**Which of the crystals that contain calcium has the required maximum zone-centre phonon frequency without LO shift?**

Here we search 12 crystals that contain calcium for a maximum zone-centre phonon frequency without LO shift of 844.25 cm⁻¹, allowing 20.00 cm⁻¹ either way. Every calculation is a PBE run in VASP, made for one candidate before moving on.

We begin with the mean nearest-neighbour distance of each candidate, known from previous calculations and set out below.

```
candidate   structure  mean nearest-neighbour distance (Å)
CaCoO2         P4/mmm                                 2.05
CaZnO2           P3m1                                 2.08
SrCaSn2O6      P4/mmm                                 2.21
Ca2ScNbO6      P4/mmm                                 2.12
Ca2CdHgS4        P3m1                                 2.62
CaPtF6            R-3                                 2.00
CaAl2          P6/mmm                                 2.86
SrCaHfTiO6      F-43m                                 2.14
CaCdAsI          Pmm2                                 2.78
CaCl2          rutile                                 2.76
CaSnB2O6          R-3                                 1.56
Ca2SiO4        I4/mmm                                 1.96
```

For crystals that contain calcium, earlier results indicate that the maximum zone-centre phonon frequency without LO shift is mostly lower where the mean nearest-neighbour distance is larger. We let this steer the search.

1. For the first candidate, CaAl2, we obtain a maximum zone-centre phonon frequency without LO shift of 342.65 cm⁻¹.
2. The result is below the target. The next candidate should have a smaller mean nearest-neighbour distance, and SrCaHfTiO6, at 2.14 Å, gives 847.39 cm⁻¹.

That matches the target of 844.25 cm⁻¹, so this crystal is the one sought.